The aim is to identify, among 11 crystals of space group Cmcm, one with a maximum atomic spin moment of 1.7 μB (within 0.2 μB), calculating candidates one after another with PBE+U in VASP.

For reference, the table below lists the volume per atom of all candidates, taken from earlier calculations.

| candidate | volume per atom (Å³) |
|---|---|
| Gd3SbO7 | 14.11 |
| Rb3MnPdO4 | 20.10 |
| NiSO4 | 11.11 |
| CsKCrF5 | 18.99 |
| CsGdCdSe3 | 33.51 |
| Ba4CrCuO6 | 18.47 |
| ZrCr2O5 | 12.47 |
| RbGdHgSe3 | 31.74 |
| CsZrMnF7 | 16.45 |
| GaCoF5 | 12.96 |
| ZrTlFeF7 | 15.54 |

In earlier results for crystals of space group Cmcm, a larger volume per atom usually came with a larger maximum atomic spin moment. Candidates were selected with this in mind.

1. Calculation starts with Rb3MnPdO4, which gives 3.8 μB.
2. As the value is above the target, NiSO4 is chosen next for its smaller volume per atom of 11.11 Å³, and it gives 1.8 μB.

This matches 1.7 μB within the tolerance, and the search ends with this crystal.